**Finding the pressure at which NiSnPF (P4/mmm) reaches a target lattice parameter a**

Here the task is to tune the pressure until the lattice parameter a of NiSnPF (P4/mmm) is 3.751 Å, within 0.010 Å. The runs are done with PBE in VASP. Keep in mind that runs exist for 0, 4, 8 and 12 GPa only.

The calculation at 0 GPa comes out at 3.935 Å. So far the value is too high. Since pressure usually shortens the lattice parameters, the next run uses 8 GPa, which gives 3.756 Å. We are within the tolerance now, so the search stops here after two runs.